The aim was to find which of 17 crystals that contain oxygen has a volume per atom of 15.407 Å³, within 0.300 Å³. Candidates were calculated one after another using r2SCAN in the unnamed plane-wave code.

Each candidate is listed below with its known mean atomic mass.

| candidate | structure | mean atomic mass (u) |
|---|---|---|
| ScHfTiCuO6 | R3 | 43.1 |
| K2RuMoO6 | P4/mmm | 37.1 |
| TaBiO4 | Pbcn | 75.7 |
| Sr2PdO3 | Immm | 54.9 |
| MgPb2TeO6 | Fm-3m | 66.2 |
| Y3GaO | Pm-3m | 70.5 |
| NbO2 | fluorite | 41.6 |
| HfGeO4 | Cmmm | 52.5 |
| CoSnO3 | R-3 | 45.1 |
| Ba2GeO4 | I4/mmm | 58.8 |
| Sr2HfPbO6 | P4/mmm | 65.7 |
| TiWO5 | I4mm | 44.5 |
| PbTiO3 | P2_1/m | 60.6 |
| SnO2 | I4_1/amd | 50.2 |
| BaHf2PbO6 | Imm2 | 79.8 |
| ZrHf2Ti4SnO16 | C2 | 42.3 |
| CdGeCO | P3m1 | 53.3 |

The search is guided by a trend seen in earlier results for crystals that contain oxygen. In these, a higher mean atomic mass is mostly accompanied by a larger volume per atom. For the first candidate, K2RuMoO6, the volume per atom came out as 11.848 Å³. Since the value was below the target, we chose a crystal with a higher mean atomic mass. The choice was Sr2PdO3, at 54.9 u, which gave 15.073 Å³. A linear estimate from the last two results places the target near a mean atomic mass of 56.7 u. The closest remaining candidate is Ba2GeO4 (58.8 u), which gave 14.856 Å³. With Ba2GeO4, the result moved away from the target. This shows that the mean atomic mass is not the whole story. With the result below the target, we turned to PbTiO3, whose mean atomic mass of 60.6 u is higher. It yielded 15.281 Å³. It is therefore the crystal that was looked for. The search required four runs.